Our aim is a volume per atom of 22.2 Å³ for SrLiIn3P4 (P-43m), within 0.2 Å³, by choosing the share of In replaced by Al. We find the right setting through PBEsol calculations done with GPAW. We are restricted here to a fixed set of settings, namely 0, 33.3, 66.7 and 100 %.

A first run at 33.3 % gives a value of 24.5 Å³. That lies above the target. To see which direction helps, we add a run at 66.7 %, and obtain 23.3 Å³. By a linear estimate through the last two runs, the target lies near 97 %. The run at 100 %, the nearest available setting, gives 22.3 Å³. This value is close enough to the target, so the search is finished.